### A target mean nearest-neighbour distance sought within crystals of space group P-3m1

The aim is to identify, among 11 crystals of space group P-3m1, one whose mean nearest-neighbour distance equals 2.039 Å within 0.050 Å. Each candidate is calculated separately in VASP using r2SCAN.

Each candidate is listed below with its previously known mean atomic mass.

\begin{tabular}{lr}
\hline
candidate & mean atomic mass (u) \\
\hline
Pr2SO2 & 69.18 \\
KAgI2 & 100.19 \\
VMoN2 & 43.73 \\
Ca3Sc2HfO9 & 35.51 \\
HfSiO4 & 45.10 \\
SrSi2Ge2 & 57.81 \\
La2YCd3 & 117.33 \\
La3ZnAg2 & 116.31 \\
YSc2N3 & 36.81 \\
Hf3SnC2 & 113.03 \\
Y2CuAgO4 & 51.65 \\
\hline
\end{tabular}

The search is guided by earlier results for crystals of space group P-3m1: in these, a higher mean atomic mass is mostly accompanied by a larger mean nearest-neighbour distance.

HfSiO4 is taken as the starting candidate, and its mean nearest-neighbour distance is found to be 1.735 Å.

With the value too low, Pr2SO2 is chosen next for its higher mean atomic mass of 69.18 u. The calculation returns 2.489 Å.

A linear estimate from the two most recent results places the target near a mean atomic mass of 54.81 u. The closest remaining candidate is SrSi2Ge2 (57.81 u), which yields 2.604 Å.

The result for SrSi2Ge2 runs against the expected trend, moving away from the target. The mean atomic mass therefore offers only partial guidance, and the search continues. With the value too high, Y2CuAgO4 is chosen next for its lower mean atomic mass of 51.65 u. The calculation returns 2.022 Å.

With this result inside the tolerance, the crystal sought has been found after four runs.